Setting the effective hole mass of TiWO5 (Pmn2_1) through the biaxial strain in the (001) plane

To find the biaxial strain in the (001) plane for which the effective hole mass of TiWO5 (Pmn2_1) is 2.471 mₑ (within 0.009 mₑ), I ran a series of PBE calculations in VASP. Only -0.8, 0, +0.8 and +1.6 % can be used as settings.

The first run, at 0 %, gives 2.356 mₑ. Because the result is too low and a single point gives no direction, the next run was at +0.8 %. It yields 2.322 mₑ. The last step went in the wrong direction, so I moved to the other side, to -0.8 %. It gives 2.474 mₑ. This is within the tolerance of the target, so I stopped the search here. An interpolation between the runs places exactly 2.471 mₑ at about -0.780 %.